Which of 10 crystals of space group Cm has a minimum direct gap of 0.604 eV, within 0.070 eV? I calculated the minimum direct gap with PBEsol in VASP, one candidate at a time. The geometries were relaxed beforehand, using PBE.

The mean atomic mass is already known for all candidates, as listed here:

| candidate | mean atomic mass (u) |
|---|---|
| GaAlAs2 | 61.6 |
| Al2GaInO6 | 33.5 |
| GaAlP2 | 39.7 |
| GaAlN2 | 31.2 |
| Zn2GaIn3O8 | 48.1 |
| GaAlSb2 | 85.1 |
| Si10GeSn | 39.3 |
| Ge2TeS | 76.2 |
| Al4SbAsP2 | 45.8 |
| AlGa4InN6 | 42.1 |

Earlier results offer a useful hint for crystals of space group Cm. Those with a higher mean atomic mass mostly have a smaller minimum direct gap, so I chose with that in mind. First up is GaAlSb2, with a minimum direct gap of 0.237 eV. That is too low, so next comes a crystal with a lower mean atomic mass: Ge2TeS, with 76.2 u. It gives 0.641 eV. With this, the search is over: this crystal is the one I was after.